We sought, among 17 films that contain scandium, a crystal with a density of states near the Fermi level of 1.010 states/eV per atom to within 0.030 states/eV per atom. Candidates were calculated one after another with PBEsol using VASP. Values of the mean nearest-neighbour distance from earlier calculations are collected for all candidates in the following table.

| candidate | crystal structure | film | mean nearest-neighbour distance (Å) |
|---|---|---|---|
| ScBi(110) | rock salt | 6.3 Å | 2.92 |
| ScPb2Se3(001) | – | 8 Å, Pb at the surface | 2.78 |
| ScTaAl2(100) | Pmn2_1 | 5.7 Å | 2.71 |
| ScPd3(111) | Cu3Au type | 4.6 Å | 2.67 |
| ScIn2Se3(001) | – | 8 Å, In at the surface | 2.73 |
| ScBN2(001) | C2/m | 14.6 Å | 1.65 |
| LuScZnPt(110) | – | 9 Å, Lu at the surface | 2.77 |
| LiSc(0001) | – | 10 Å, Sc at the surface | 3.05 |
| Mg3Sc(111) | Cu3Au type | 7.8 Å | 3.14 |
| ScTi2N3(010) | Immm | 8.6 Å | 2.06 |
| LaScAu2(110) | – | 10 Å, Sc at the surface | 2.86 |
| Mg6Sc5In9(111) | – | 13 Å, Mg at the surface | 3.06 |
| Sc2TaNbGa4(110) | – | 8 Å, Ta at the surface | 2.80 |
| Sc3Zr2B10(11-20) | – | 8 Å, Zr at the surface | 1.98 |
| YScC(11-20) | – | 7 Å, Sc at the surface | 2.19 |
| ScNbGa2(110) | – | 8 Å, Nb at the surface | 2.81 |
| Sc2CdAgGe2(10-10) | – | 8 Å, Cd at the surface | 2.69 |

The choice of candidates was guided by earlier results for films that contain scandium, in which a larger mean nearest-neighbour distance mostly goes with a higher density of states near the Fermi level. The calculation for ScPd3(111), taken first, gives 0.612 states/eV per atom. As the result falls short of the target, we turned to a crystal with a larger mean nearest-neighbour distance, namely Mg3Sc(111) (3.14 Å), which yields 1.000 states/eV per atom. As this value matches the target within the tolerance, the search ends with this crystal, after two runs in total.